Looking for the right band gap among crystals of three elements

Among 13 crystals of three elements, the aim is one with a band gap of 0.838 eV, give or take 0.200 eV. The band gap is calculated with G0W0@PBE in VASP for one candidate after another. The structures themselves come from an earlier relaxation with PBEsol.

Known values of mean atomic mass for all candidates are collected below.

| candidate | structure | mean atomic mass (u) |
|---|---|---|
| ZrPdSn | half-Heusler | 105.45 |
| Sc2Si2O7 | C2/m | 23.46 |
| HfSnO4 | Pmmn | 60.20 |
| NaMgAs | P4/nmm | 40.74 |
| AlInS3 | P6_3/mmc | 47.60 |
| KNaI2 | R-3m | 78.97 |
| SnSiO4 | F-43m | 35.13 |
| GePb2O6 | C2 | 64.78 |
| AlIn2N3 | Immm | 49.77 |
| ZnHgS2 | P3m1 | 82.52 |
| CsAgF2 | P4/mmm | 69.69 |
| NaScO2 | R-3m | 24.99 |
| Ga4InP5 | I-4 | 54.86 |

Guided by earlier results for crystals of three elements, the search relies on the finding that those with a higher mean atomic mass mostly show a smaller band gap.

1. The first candidate is KNaI2, and its band gap comes out as 5.947 eV.
2. Above the target, then. Next in line is ZrPdSn, chosen for its higher mean atomic mass of 105.45 u, and it gives 0.734 eV.

That matches the target of 0.838 eV, so this crystal is the one sought.